For Li2O (antifluorite), we vary the biaxial strain in the (001) plane and calculate the band gap with G0W0@PBE in ABINIT until it meets 6.96 eV, within 0.02 eV. All calculations use structures relaxed beforehand with PBE. The available runs cover 0, +1.2, +2.4 and +3.6 % and no other settings.

We start at 0 % and obtain 7.31 eV. Because the first run already sits at an extreme setting and its value is too high, the search can only move in one direction. The next run takes +1.2 % and yields 7.18 eV.

A straight line through the last two runs reaches the target at about +3.2 %. The nearest available setting is +3.6 %, which gives 6.95 eV. The result matches the target of 6.96 eV within the tolerance, and the search stops after three runs.